Question: at which pressure does the mean nearest-neighbour distance of VGaS4 (Cmmm) reach 2.2613 Å, within 0.0030 Å? Answered with PBEsol calculations in VASP. Calculations can be done at 0, 2.5, 5, 7.5 and 10 GPa only.

At 0 GPa the calculation gives 2.3180 Å. The last result is too high, and pressure usually brings the atoms closer together. The next run therefore uses 2.5 GPa and gives 2.3032 Å.

Drawing a straight line through the last two results gives about 9.6 GPa. 10 GPa is the nearest setting and yields 2.2606 Å. That is near enough to 2.2613 Å, so the search ends after three runs.